A lattice parameter c of 6.8341 Å, within 0.0700 Å, is the target for a search among 8 crystals of space group P2_1/m that contain oxygen. The calculations use PET-MAD-S 1.6+D3(BJ) in UPET, one candidate after another.

The table lists the known mean atomic mass of every candidate.

| candidate | mean atomic mass (u) |
|---|---|
| CdBiClO2 | 78 |
| KClO3 | 25 |
| CdSnO2 | 66 |
| ZrHfO4 | 56 |
| RbHO | 34 |
| MgSnO2 | 44 |
| NaHO | 13 |
| V2O5 | 26 |

For crystals of space group P2_1/m that contain oxygen, earlier results link a higher mean atomic mass to a larger lattice parameter c in most cases. The choice of the next candidate follows this trend.

The first candidate is MgSnO2, with a lattice parameter c of 7.4536 Å. Too high, so the search moves to a lower mean atomic mass. The choice is V2O5, with 26 u, which gives 7.0437 Å. The last two results, joined by a straight line, call for a mean atomic mass near 17 u. Among those left, NaHO (13 u) is closest. It gives 5.1110 Å. A straight line through the two latest results gives about 25 u for the mean atomic mass. The nearest candidate left, KClO3 at 25 u, gives 6.8468 Å. This is the crystal that was looked for, and the search stops here.